The task is to find, among 9 crystals of space group P4mm that contain platinum, one with a lattice parameter c of 5.7459 Å, within 0.0600 Å. Candidates are calculated one after another with PBEsol in SIESTA.

The mean atomic mass of each candidate is already known and is listed below.

```
candidate	mean atomic mass (u)
TiAlCoPt	82.2
AlAg2Pt2As	118.0
MnCoPtRu	102.5
NiPtSi2	77.5
MnFeCoPt	91.2
Co3Cu3Pt2	94.7
MnFeNiPt	91.1
NiPtRu2	114.0
Fe2Co3Pt3	109.2
```

Among crystals of space group P4mm that contain platinum, a higher mean atomic mass has mostly gone with a larger lattice parameter c in earlier results. This guides which candidate to try next.

We start with NiPtRu2, which gives 7.3668 Å. Because the last result is too high, the next choice is MnFeNiPt, a crystal with a lower mean atomic mass (91.1 u). It gives 6.9950 Å. The value is too high. NiPtSi2, whose mean atomic mass is lower at 77.5 u, comes next and gives 4.8811 Å. From a straight line through the two most recent results, the target corresponds to a mean atomic mass of about 83.1 u. The closest remaining crystal is TiAlCoPt (82.2 u), with a result of 5.7149 Å. With this result inside the tolerance, the search stops here, after four runs.